**Setting the uniaxial stress of Si2SnO6 (C2) through the strain along [100] under uniaxial stress**

The aim here is to find the strain along [100] under uniaxial stress that gives Si2SnO6 (C2) a uniaxial stress of 0.825 GPa within 0.100 GPa. All calculations were done with PET-MAD-S 1.6 in UPET 0.3.1. Only -3, -1.5, +1.5 and +3 % can be used as settings.

The first run, at -1.5 %, gives -0.603 GPa.

I found the value to be too low. As more stretching needs more tensile stress, the next setting to try was +1.5 %, and it gave 0.778 GPa.

That is close enough to the target of 0.825 GPa, and no further runs were needed.